At what share of Se replaced by S does the mean nearest-neighbour distance of Ga4Te3Se3 (Cm) reach 2.547 Å, within 0.004 Å? This is determined by calculations with PBE+D3(BJ) in GPAW 26.7.0. Calculations are possible at 0, 33.3, 66.7 and 100 % and at no other settings.

The first run, at 0 %, gives 2.629 Å. The first value, obtained at the extreme setting, exceeds the target. Only one side is left open, and the next run, with 66.7 %, gives 2.570 Å. By a linear estimate from the last two runs, the target lies near 93 %. The closest available setting, 100 %, gives 2.547 Å. The result lies within the tolerance of the target value, so the search is complete after three runs.